We search 11 crystals of space group I-42m for a maximum atomic spin moment of 2.3 μB, within 0.2 μB, calculating one candidate at a time with PBE+U in VASP. Earlier calculations already give the volume per atom of each candidate, so we list them here.

| candidate | volume per atom (Å³) |
|---|---|
| LaMn2F8 | 14.0 |
| GdIn2Ru4Sn4 | 21.8 |
| ScMn2F8 | 12.0 |
| GdIn2Ir4Si4 | 18.2 |
| KNi3F10 | 10.6 |
| NaMn2InS4 | 25.1 |
| SrMn2B2O6 | 14.0 |
| Mg2VF8 | 10.7 |
| EuIn2Ir4Ge4 | 19.7 |
| Eu2Mn9Ru5 | 16.1 |
| La5Gd2Pt16 | 20.7 |

Here the volume per atom helps us. For crystals of space group I-42m, earlier results show that a larger volume per atom mostly means a larger maximum atomic spin moment, so we pick candidates accordingly.

1. Our first calculation, for ScMn2F8, gives a maximum atomic spin moment of 4.3 μB.
2. That is too high, so we pick a crystal with a smaller volume per atom: KNi3F10, at 10.6 Å³, which gives 2.3 μB.

So this is the crystal we are looking for, and we stop after two runs.